# Among crystals of space group Cm: a crystal with a target estimated Vickers hardness

Which of 11 crystals of space group Cm has an estimated Vickers hardness of 4.5 GPa, within 0.1 GPa? This is found by calculations with GFN1-xTB in tblite, one candidate at a time.

Earlier work provides volume per atom for each candidate, as listed in the following table.

| candidate | volume per atom (Å³) |
|---|---|
| SiGe9Sn2 | 25.218 |
| Al3As2P | 21.488 |
| Si3Ge5Sn4 | 26.122 |
| In7AsP6 | 26.805 |
| Al6As5P | 21.581 |
| Ga3InSbAs3 | 25.409 |
| Si3GeSn4 | 27.423 |
| Al3GaIn2P6 | 22.995 |
| Al2Ga2InAs2P3 | 22.711 |
| Al3Ga2InAs3P3 | 22.568 |
| Si5Ge2Sn2C | 21.209 |

Among crystals of space group Cm, a larger volume per atom has mostly been found together with a lower estimated Vickers hardness. The choice of candidates is guided by this.

First, Al2Ga2InAs2P3 is calculated. The result is 5.0 GPa. Too high a value is found. Next comes SiGe9Sn2, whose volume per atom is larger, at 25.218 Å³. The result is 4.6 GPa. The target of 4.5 GPa is met by this crystal. The search stops here.